# Ionisation energy across films with (10-10) faces and choice of a crystal with the wanted value

Using the unnamed code with r2SCAN+D3(BJ), the ionisation energy was computed candidate by candidate to find which of 9 films with (10-10) faces comes to 4.77 eV within 0.10 eV. Earlier calculations provide the mean nearest-neighbour distance of each candidate, as given in the table below.

<table>
<tr><th>candidate</th><th>crystal structure</th><th>film</th><th>mean nearest-neighbour distance (Å)</th></tr>
<tr><td>Si5Se2O8(10-10)</td><td>–</td><td>7 Å, Se at the surface</td><td>1.7349</td></tr>
<tr><td>Si5S2O8(10-10)</td><td>–</td><td>7 Å, S at the surface</td><td>1.6765</td></tr>
<tr><td>Mg2SnS3(10-10)</td><td>P-3m1</td><td>16.4 Å</td><td>2.5236</td></tr>
<tr><td>SiO2(10-10)</td><td>–</td><td>7 Å, O at the surface</td><td>1.5562</td></tr>
<tr><td>Li2SnF6(10-10)</td><td>P-31m</td><td>8.7 Å</td><td>1.9344</td></tr>
<tr><td>CdCN2(10-10)</td><td>R-3m</td><td>6.1 Å</td><td>1.4500</td></tr>
<tr><td>ScInN2(10-10)</td><td>R-3m</td><td>3.8 Å</td><td>2.1252</td></tr>
<tr><td>AlCuO2(10-10)</td><td>P6_3/mmc</td><td>9.9 Å</td><td>1.8459</td></tr>
<tr><td>In6SbAs2P3(10-10)</td><td>P31m</td><td>6.5 Å</td><td>2.5654</td></tr>
</table>

Among films with (10-10) faces, a larger mean nearest-neighbour distance has mostly gone with a lower ionisation energy in earlier results, and the choice of candidates follows this trend.

First in line is Mg2SnS3(10-10), yielding 3.94 eV. Since the value is below the target, the next choice is ScInN2(10-10), whose mean nearest-neighbour distance is smaller at 2.1252 Å. The result is 4.43 eV. From a straight line through the two most recent results, the target corresponds to a mean nearest-neighbour distance of roughly 1.8488 Å. The nearest remaining candidate, AlCuO2(10-10) (1.8459 Å), gives 4.82 eV. The search thus ends with this crystal, which meets the target within the tolerance.